**ZnO (zinc blende): reaching a target volume per atom by varying the biaxial strain in the (001) plane**

Question: at which biaxial strain in the (001) plane does the volume per atom of ZnO (zinc blende) reach 11.832 Å³, within 0.004 Å³? Calculations with r2SCAN+rVV10 in VASP answer it. Runs are available only at 0, +0.75, +1.5 and +2.25 %.

First run: 0 %, giving 11.767 Å³. So far the value is too low. The search moves to +1.5 % because stretching a crystal usually gives it more volume. Result: 11.833 Å³. This is within the tolerance. The search ends. By interpolation between runs, the setting for exactly 11.832 Å³ is about +1.477 %.